For TiSi3O8 (C2/m), the question was which biaxial strain in the (010) plane would bring the volume per atom to 8.691 Å³, within 0.010 Å³. Runs with SevenNet-0+D3(BJ) in SevenNet 0.13.0 were made to settle it. Runs could be carried out only at 0, +0.75, +1.5 and +2.25 %, so the search was restricted to these settings.

Starting at +0.75 %, we found 8.596 Å³.

The result so far was too low. Since stretching a crystal usually gives it more volume, the next run used +1.5 %, which gave 8.685 Å³. The value was within the tolerance of the target, which ended the search.